At which biaxial strain in the (001) plane does the volume per atom of W2Si3Ge (Amm2) reach 14.25 Å³, within 0.03 Å³? Calculations with PET-OMat-S in UPET answer this. Results can be obtained at -0.8, 0, +0.8 and +1.6 % only.

The first run is at +1.6 % and gives 14.44 Å³. So far the value is too high. It is known that stretching a crystal usually gives it more volume. This points to 0 % as the next setting. The result is 14.08 Å³. A linear estimate from the last two runs puts the target at about +0.76 %. The closest setting on offer is +0.8 %. It gives 14.26 Å³. This is within the tolerance of the target. The search ends with three runs in total.